**The strain along [11-20] under uniaxial stress needed for a target volume per atom in MgCd3TeSe3 (P3m1)**

Goal: find the strain along [11-20] under uniaxial stress that brings the volume per atom of MgCd3TeSe3 (P3m1) to 29.67 Å³, give or take 0.01 Å³. Method: PBEsol, code: SIESTA. Runs are possible only at 0, +0.5, +1 and +1.5 %.

A first calculation at 0 % yields 29.60 Å³. The value so far is too low. Since stretching a crystal usually gives it more volume, the next setting to try is +1 %, which gives 29.67 Å³. The result lies within the tolerance, and we stop the search at this point.